The task was to find, by calculation with PBE in GPAW 26.7.0, the pressure at which Zr3TiS8 (Amm2) has a density of 4.10 g/cm³ within 0.01 g/cm³. I should say that runs are possible at 0, 1.5, 3 and 4.5 GPa and at nothing in between.

At 0 GPa, the first calculation gave 3.97 g/cm³. The value so far is too low. Since pressure raises the density, the next setting belongs on the side that corrects this, so I tried 1.5 GPa, which gives 4.04 g/cm³. The linear estimate from the two latest runs is about 2.8 GPa. At 3 GPa, the nearest setting available, the result was 4.10 g/cm³. This result is close enough to 4.10 g/cm³, so no further runs are needed. The search took three runs in total.